### Search over biaxial strain in the (0001) plane for a wanted mean nearest-neighbour distance of Zr3HfSe8 (P-3m1)

For Zr3HfSe8 (P-3m1), the biaxial strain in the (0001) plane was sought at which the mean nearest-neighbour distance equalled 2.6858 Å to within 0.0006 Å. The runs used r2SCAN+rVV10 in the unnamed code. The workflow allowed runs at 0, +0.5, +1 and +1.5 % and at no other settings.

The search began at +0.5 %, which gave 2.6824 Å. At this point the result was too low. It is known that stretching a crystal usually moves its atoms apart. The search therefore moved to +1 %, which gave 2.6862 Å. This met the tolerance, and no further runs were needed. In total, two runs were made. Between the runs made, the value of exactly 2.6858 Å corresponded to about +0.947 %.